Calculations with PBEsol, carried out in VASP 6.6.1, were used to determine the pressure at which the minimum direct gap of AlAs (zinc blende) equals 2.056 eV within 0.030 eV. The search is restricted to the computed settings, namely 0, 1.5, 3, 4.5 and 6 GPa.

The first run, at 0 GPa, gives 1.896 eV. A value that is too low at the outermost setting leaves only one direction open. This was the outcome of the first run, and the search continued with 3 GPa, which gave 2.196 eV. A linear estimate from the last two results places the target near 1.6 GPa. The closest setting, 1.5 GPa, gives 2.051 eV. This is within the tolerance, and the search ends here.

For reference, every run described above is collected in the table below, in chronological order.

```
pressure (GPa)  minimum direct gap (eV)
0                                 1.896
3                                 2.196
1.5                               2.051
```